## AlB2PN2 (P3m1): setting the volume per atom by varying the biaxial strain in the (0001) plane

At which biaxial strain in the (0001) plane does the volume per atom of AlB2PN2 (P3m1) come to 9.34 Å³, within 0.03 Å³? This was determined from r2SCAN calculations in VASP 6.6.1. The available settings are limited to -3, -2, -1 and 0 %.

Starting at 0 %, the result is 9.56 Å³. The value so far is too high. Since stretching a crystal usually gives it more volume, the next run uses -2 %, which gives 9.24 Å³. From a straight line through the two most recent results, the target should be met near -1.4 %. The run was made at -1 %, the nearest possible setting, giving 9.40 Å³. Between the adjacent settings -2 % and -1 %, the result passes through the target of 9.34 Å³, but both values miss it by more than the tolerance. The best available setting is therefore -1 %, with 9.40 Å³. A linear estimate puts the crossing at about -1.4 %.

The runs are summarized in the following table, in chronological order.

\begin{tabular}{lr}
\hline
strain (\%) & volume per atom (Å³) \\
\hline
0 & 9.56 \\
-2 & 9.24 \\
-1 & 9.40 \\
\hline
\end{tabular}